To find a crystal among 14 crystals with the half-Heusler structure with a density of 5.1 g/cm³ (within 0.2 g/cm³), candidates were calculated one after another at the PBE level using SIESTA. The table below gives the known mean atomic mass for all candidates.

| candidate | mean atomic mass (u) |
|---|---|
| NiPdSi | 64.40 |
| ZnAlAu | 96.44 |
| VNiSi | 45.91 |
| TaNiSi | 89.24 |
| ZrPdSn | 105.45 |
| VCoSi | 45.99 |
| NbNiSi | 59.89 |
| NaLiSe | 36.30 |
| InCuPt | 124.48 |
| ZnAlPd | 66.26 |
| ZrNiSn | 89.54 |
| NiSiAs | 53.90 |
| NiIrSi | 93.00 |
| ZrPtSn | 135.00 |

Earlier results for crystals with the half-Heusler structure show that those with a higher mean atomic mass mostly have a higher density. This guides the choice among the candidates. The search starts with NaLiSe, which yields a density of 2.6 g/cm³. Since the result falls short of the target, we moved to a higher mean atomic mass and calculated ZnAlPd (66.26 u), obtaining 6.3 g/cm³. A linear estimate from the last two results places the target near a mean atomic mass of 56.54 u. The closest remaining candidate is NiSiAs, with 53.90 u. It gives 5.7 g/cm³. On a linear estimate, the target should be met at a mean atomic mass near 41.54 u. VNiSi, with a mean atomic mass of 45.91 u, is the nearest of the remaining crystals and gives 5.5 g/cm³. The search therefore concludes without finding a suitable crystal. According to the guiding rule and the values obtained so far, the mean atomic mass of the wanted crystal should lie between 36.30 u and 45.91 u, but every untried candidate lies outside this window. The nearest value, 5.5 g/cm³, was found for VNiSi.